The question addressed by these PBE calculations in VASP 6.6.1 is at which strain along a shortest lattice vector under uniaxial stress the band gap of BiSbSe3 (single layer) equals 0.591 eV, within a tolerance of 0.006 eV. Runs can be performed at -2, -1, 0, +1 and +2 %, and at no settings in between.

We start at 0 %, where the calculation yields 0.643 eV. To learn which way the value moves, a second run is made at -2 %, since the result so far is too high. This run gives 0.662 eV. The last step went the wrong way, so the next run is at +1 %, on the other side. It gives 0.594 eV. Since this falls within the tolerance, the search is finished.